Among 13 crystals that contain cadmium, we look for one whose volume per atom is 28.119 Å³, give or take 0.600 Å³, using PBE in GPAW to calculate one candidate after another. For each candidate, the table below gives its mean atomic mass, which is known beforehand.

\begin{tabular}{lrr}
\hline
candidate & structure & mean atomic mass (u) \\
\hline
Al2CdSe4 & spinel & 69 \\
CdHg5Te6 & C2 & 157 \\
ZnCdPb6Se8 & P2/m & 128 \\
CdSb & rock salt & 117 \\
K4CdP2 & R-3m & 47 \\
ZnCdBi4 & F222 & 169 \\
CdPbTeS & Pmmn & 120 \\
CaZnCd2O4 & P-42m & 49 \\
CdHg3Te2Se2 & Cmm2 & 141 \\
MnCdTe2 & P4/mmm & 106 \\
Cd2HgSe3 & P3m1 & 110 \\
Cd4CuAg7 & P-3m1 & 106 \\
BeCd2SeS2 & P3m1 & 63 \\
\hline
\end{tabular}

Earlier results for crystals that contain cadmium show that those with a higher mean atomic mass mostly have a larger volume per atom. This guides the choice of the next candidate.

1. The search starts with CdHg5Te6, whose volume per atom turns out to be 33.164 Å³.
2. Since the result is too high, the search turns to ZnCdPb6Se8, whose mean atomic mass is lower at 128 u. Its result is 27.935 Å³.

That matches the target of 28.119 Å³ within the tolerance, so the search ends with this crystal.